Finding a match in ionisation energy among films with (110) faces

The goal is to find, among 12 films with (110) faces, a crystal whose ionisation energy is 2.8 eV to within 0.2 eV. The ionisation energy was computed with RPBE in SIESTA 5.4.2, candidate by candidate. Structural relaxation was done separately, with PBEsol, before any of these values were calculated. From earlier calculations we already know the band gap of every candidate:

```json
[
  {"candidate": "ScN(110)", "crystal structure": "rock salt", "film": "6.3 Å", "band gap (eV)": 0.94},
  {"candidate": "CuBr(110)", "crystal structure": "zinc blende", "film": "7.9 Å", "band gap (eV)": 1.57},
  {"candidate": "ScPO4(110)", "crystal structure": "I4_1/amd", "film": "4.7 Å", "band gap (eV)": 4.13},
  {"candidate": "ReMoTe2S2(110)", "crystal structure": "Imm2", "film": "10.0 Å", "band gap (eV)": 0.20},
  {"candidate": "AlN(110)", "crystal structure": "zinc blende", "film": "9.3 Å", "band gap (eV)": 2.77},
  {"candidate": "TiO2(110)", "crystal structure": "C2/m", "film": "7.1 Å", "band gap (eV)": 2.84},
  {"candidate": "Si3Ge2(110)", "crystal structure": "C2/m", "film": "7.7 Å, H-capped", "band gap (eV)": 1.61},
  {"candidate": "YSc2N3(110)", "crystal structure": "I4/mmm", "film": "4.6 Å", "band gap (eV)": 0.37},
  {"candidate": "BN(110)", "crystal structure": "zinc blende", "film": "14.0 Å", "band gap (eV)": 2.54},
  {"candidate": "ZrHfO4(110)", "crystal structure": "I4_1/a", "film": "5.4 Å", "band gap (eV)": 2.90},
  {"candidate": "BaZnF4(110)", "crystal structure": "Cmc2_1", "film": "12.1 Å", "band gap (eV)": 5.30},
  {"candidate": "SiO2(110)", "crystal structure": "–", "film": "9 Å, O at the surface", "band gap (eV)": 3.43}
]
```

Looking at earlier results for films with (110) faces, those with a larger band gap tend to have a higher ionisation energy. I used that to pick candidates. AlN(110) comes first, at 5.5 eV. That's above the target. Next is YSc2N3(110), whose band gap is smaller at 0.37 eV, and it gives 2.5 eV. Drawing a straight line through the previous two points, the target should be near a band gap of 0.61 eV. The nearest remaining candidate is ScN(110), at 0.94 eV, which gives 2.9 eV. It's within the tolerance, so this is the one. Total: three runs.